Matching a target band gap among crystals that contain phosphorus

The search looked for a band gap of 1.08 eV, within 0.06 eV, among 13 crystals that contain phosphorus. Each candidate was calculated in turn in GPAW 26.7.0 at the LDA level. Before these calculations, all structures had been relaxed with r2SCAN. The candidates are listed below with their known mean atomic mass.

```
candidate          mean atomic mass (u)
Hg3P2 (Pn-3m)                       133
AlB2PN2 (I-4m2)                      18
Ag3PSe4 (Pmn2_1)                     84
AlIn3Sb2P2 (Cmm2)                    85
Ga2In2SbAsP2 (Cm)                    78
Ga2In2Sb3P (Amm2)                    96
Ga8AsP7 (Cm)                         53
GaAlP2 (Pmn2_1)                      40
In5As3P2 (Imm2)                      86
VP2 (C2/m)                           38
B6AsP5 (Cm)                          25
Al4Ga2AsP5 (Cm)                      40
AlGaPN (Pmc2_1)                      35
```

Among crystals that contain phosphorus, a higher mean atomic mass had mostly gone with a smaller band gap in earlier results. The choice was guided by this.

For the first candidate, AlIn3Sb2P2, the result was 0.00 eV.

The result was too low, so a crystal with a lower mean atomic mass was taken next: B6AsP5, whose mean atomic mass is 25 u. It gave 1.10 eV.

As this crystal met the target of 1.08 eV, it was taken as the result of the search.